Strain along [001] under uniaxial stress and the volume per atom of Rb2S (antifluorite): locating a target value

The task is to find the strain along [001] under uniaxial stress at which Rb2S (antifluorite) has a volume per atom of 39.154 Å³. A deviation of 0.020 Å³ is allowed. Each run is a calculation with r2SCAN, done in GPAW. The runs can be done at 0, +0.75, +1.5 and +2.25 %. No other settings are possible.

At 0 %, the first calculation gives 38.889 Å³.
The value so far is too low. We know that stretching a crystal usually gives it more volume. So the next setting is +1.5 %, on the side this points to. It gives 39.147 Å³.
This value is close enough to the target of 39.154 Å³. The search stops here.